Determination of the pressure that yields a target maximum zone-centre phonon frequency without LO shift in SrGeO3 (R32)

Using the unnamed code at the PBE level, we search for the pressure at which the maximum zone-centre phonon frequency without LO shift of SrGeO3 (R32) equals 724.17 cm⁻¹ within 4.00 cm⁻¹. Calculations could be carried out only at 0, 5, 10, 15 and 20 GPa.

An initial calculation at 5 GPa yields 748.51 cm⁻¹. The result exceeds the target. As the direction of the dependence is not yet known, a further run at 15 GPa is performed, yielding 790.44 cm⁻¹. A straight line through the last two runs reaches the target at approximately −0.8 GPa. The nearest available setting, 0 GPa, gives 724.11 cm⁻¹. This falls within the tolerance, and the search is accordingly concluded.